At which biaxial strain in the (0001) plane does the band gap of WMoS4 (P-6m2) reach 0.879 eV, within 0.020 eV? I answer this with PBE+D3(BJ) calculations in GPAW. For this exercise, runs are possible at -3, -1.5, 0, +1.5 and +3 % only.

The first calculation is at +3 %. It gives 0.402 eV. My first run already used a setting at one end of the range, and its value came out too low. That leaves only settings on one side, so I try +1.5 % next. It gives 0.661 eV. I fit a straight line to the last two runs and read off about +0.2 %. The run at 0 %, the nearest available setting, gives 0.792 eV. By a straight line through the two most recent points, the target lies at about -1.0 %. At -1.5 %, the closest setting I can use, I get 0.827 eV. A straight line through the last two runs reaches the target at about -3.7 %. The nearest setting available is -3 %, and it gives 0.871 eV. The result lies within the tolerance, so I am done after five runs.

For reference, I collect every run from the steps above in the following table, in the order in which they were made.

| strain (%) | band gap (eV) |
|---|---|
| 3 | 0.402 |
| 1.5 | 0.661 |
| 0 | 0.792 |
| -1.5 | 0.827 |
| -3 | 0.871 |